### Biaxial strain in the (0001) plane required for a given density in SiGe9 (R3m)

The aim is the biaxial strain in the (0001) plane giving SiGe9 (R3m) a density of 5.136 g/cm³, within 0.020 g/cm³, found by LDA calculations in CP2K. Values exist only at -1.2, 0, +1.2 and +2.4 %, with no intermediate settings.

The first run, at 0 %, gives 5.246 g/cm³.

With the current value too high, the search moves to +2.4 %, because stretching a crystal usually lowers its density. This setting gives 5.045 g/cm³.

By a straight line through the two latest runs, the target lies at about +1.3 %, so +1.2 % is next, giving 5.144 g/cm³.

With 5.144 g/cm³ at +1.2 %, the target of 5.136 g/cm³ is met in three runs.